## Locating a crystal with a set electron affinity among films that contain aluminium

Calculations with HSEsol in the unnamed code are made for one candidate at a time to find which of 12 films that contain aluminium has an electron affinity of 3.446 eV to within 0.080 eV. Relaxation of the structures had been done separately with PBE. The band gap of each candidate is known from earlier calculations and is listed below.

```json
[
  {"candidate": "AlInO3(11-20)", "crystal structure": "R3m", "film": "6.6 Å", "band gap (eV)": 3.00},
  {"candidate": "KAlBrF3(100)", "crystal structure": "–", "film": "7 Å, Br at the surface", "band gap (eV)": 5.69},
  {"candidate": "Sc3AlN4(010)", "crystal structure": "C2/m", "film": "7.8 Å", "band gap (eV)": 1.66},
  {"candidate": "ZnAlInO4(11-20)", "crystal structure": "R3m", "film": "6.6 Å", "band gap (eV)": 3.18},
  {"candidate": "KAlHF3(100)", "crystal structure": "–", "film": "7 Å, H at the surface", "band gap (eV)": 6.96},
  {"candidate": "Al2Ga2InSb5(11-20)", "crystal structure": "R3m", "film": "8.9 Å", "band gap (eV)": 1.24},
  {"candidate": "KAlF4(100)", "crystal structure": "–", "film": "7 Å, F at the surface", "band gap (eV)": 8.51},
  {"candidate": "AlIn4Sb3As2(11-20)", "crystal structure": "R3m", "film": "4.5 Å", "band gap (eV)": 1.84},
  {"candidate": "KAlClF3(100)", "crystal structure": "–", "film": "7 Å, Cl at the surface", "band gap (eV)": 6.53},
  {"candidate": "AlGa2In2As5(11-20)", "crystal structure": "R3m", "film": "4.2 Å", "band gap (eV)": 2.27},
  {"candidate": "ScAlIn2N4(010)", "crystal structure": "Cm", "film": "5.2 Å", "band gap (eV)": 1.68},
  {"candidate": "Al9SbAs2N6(100)", "crystal structure": "–", "film": "10 Å, Sb at the surface", "band gap (eV)": 1.99}
]
```

Guiding rule, from earlier results for films that contain aluminium: the band gap and the electron affinity mostly move in opposite directions, so a larger band gap points to a smaller electron affinity.

The first candidate is KAlF4(100). Its electron affinity comes out as 2.235 eV.

This is too low, so a crystal with a smaller band gap is next: KAlBrF3(100), with 5.69 eV. It gives 2.189 eV.

Against the rule of thumb, the result for KAlBrF3(100) increased the distance to the target. Band gap does not account for everything, so further candidates are calculated. Since the result is below target, AlGa2In2As5(11-20) is chosen for its smaller band gap of 2.27 eV. It gives 3.483 eV.

AlGa2In2As5(11-20) meets the target with 3.483 eV, after three runs.